I looked for a crystal among 12 crystals of space group P3m1 with a minimum optical phonon frequency of 97 cm⁻¹, within 3 cm⁻¹, calculating the minimum optical phonon frequency for one candidate at a time with PET-OMat-S in UPET 0.3.1.

From earlier calculations, I have the following values of bulk modulus for the candidates.

```
candidate   bulk modulus (GPa)
InAuPdSb                  79.3
Ta3Nb5P8                 189.8
ZrCr3CN3                 244.4
Cu2Ag7Sn3                 73.3
Cu3AgPt2                 163.1
HfTaVN3                  257.9
Ga3InAs2N2                73.4
MnNiTeSe                  77.3
TiTa2Co8Mo               198.9
MgCdAsCl                  29.3
Co4NiRh                  181.0
AlTlAsP                   55.7
```

In earlier results for crystals of space group P3m1, the ones whose bulk modulus is higher mostly have a minimum optical phonon frequency that is higher. This trend, which I apply only within crystals of space group P3m1, guided the choice.

The minimum optical phonon frequency of MgCdAsCl, the first candidate, is 25 cm⁻¹.

The value is below the target. Moving to a higher bulk modulus, I calculated TiTa2Co8Mo, whose bulk modulus is 198.9 GPa, and found 38 cm⁻¹.

Since the result falls short of the target, the next candidate has a higher bulk modulus. I took HfTaVN3 (257.9 GPa) and obtained 95 cm⁻¹.

That is within the tolerance of the target, and I stopped the search at this crystal.